The volume per atom of Ir (fcc) is to be brought to 13.918 Å³, within 0.008 Å³, by choosing the pressure. Calculations use revTPSS in VASP. Only the settings 0, 1.5, 3 and 4.5 GPa are available for calculation.

Starting at 0 GPa, the result is 14.073 Å³. The last result was too high. The relevant physical fact is that pressure lowers the volume per atom. Accordingly, 3 GPa was chosen next. This run gave 13.967 Å³. A linear estimate from the last two runs places the target near 4.4 GPa. The run at 4.5 GPa, the nearest available setting, gives 13.916 Å³. This is within the tolerance. The search is complete.